The search covers 12 crystals that contain calcium, looking for a density of 6.2 g/cm³ within 0.1 g/cm³, and each candidate is calculated individually with SevenNet-0 in SevenNet 0.13.0.

The mean atomic mass, known beforehand for all candidates, is given in the table below.

```
candidate             structure  mean atomic mass (u)
Ca2NbBiO6                  Amm2                 47.80
Ca2PdCl2O2               I4/mmm                 41.35
BaCaTi2O6                P4/mmm                 36.91
CaHfO3                 P6_3/mmc                 53.31
CaZrO3         cubic perovskite                 35.86
BaCaLi2Zn2                 Amm2                 53.67
Sr3CaIn2Pd4                  P1                 95.83
SrCa4O5                    C2/m                 32.79
K2CaSiO4                  I-42m                 26.29
NaCa2LaTi4O12             P-42m                 31.28
Ca2HfRuO6                P4/mmm                 45.57
CaF2                   fluorite                 26.02
```

Earlier results for crystals that contain calcium show that those with a higher mean atomic mass mostly have a higher density, which helps guide the choice of the next candidate. The first candidate is CaF2, and its density comes out at 3.1 g/cm³. That is too low, so the next candidate should have a mean atomic mass that is higher: BaCaLi2Zn2, with 53.67 u. It gives 3.4 g/cm³. The result is too low, so a crystal whose mean atomic mass is higher comes next. That is Sr3CaIn2Pd4 (95.83 u), which gives 6.2 g/cm³. Since this meets the target value 6.2 g/cm³, the search is finished.